A minimum direct gap of 0.803 eV, within 0.060 eV, was sought among 10 films that contain gallium by calculating one candidate at a time with r2SCAN in VASP. The candidates are listed below together with their mean nearest-neighbour distance, as determined in earlier calculations.

| candidate | crystal structure | film | mean nearest-neighbour distance (Å) |
|---|---|---|---|
| Al4GaSb4As(010) | Cm | 6.5 Å | 2.5755 |
| Ga3In2SbAs4(100) | I-4m2 | 8.4 Å | 2.5197 |
| GaAlP2(11-20) | P3m1 | 7.7 Å | 2.3171 |
| Al2GaSbAs2(100) | I-4m2 | 6.3 Å | 2.4911 |
| AlGa4As4P(100) | Imm2 | 6.0 Å | 2.4024 |
| AlGa2N3(100) | Cmc2_1 | 14.2 Å | 1.8857 |
| AlGaPN(11-20) | P3m1 | 7.0 Å | 1.9776 |
| Ga5Sb2As2P(11-20) | R3m | 8.2 Å | 2.4677 |
| Ga2InAsP2(010) | Cm | 8.0 Å | 2.3861 |
| Al3Ga2Sb5(11-20) | R3m | 4.3 Å | 2.6127 |

Earlier results for films that contain gallium show that those with a larger mean nearest-neighbour distance mostly have a smaller minimum direct gap. This relation was used to guide the choice of candidates.

1. For Al4GaSb4As(010), the first candidate, the calculation gave 0.565 eV.
2. Too low a result led to the choice of a crystal with a smaller mean nearest-neighbour distance, namely Ga3In2SbAs4(100) (2.5197 Å), which yielded 0.825 eV.

The search was accordingly concluded, this crystal being the one that was looked for.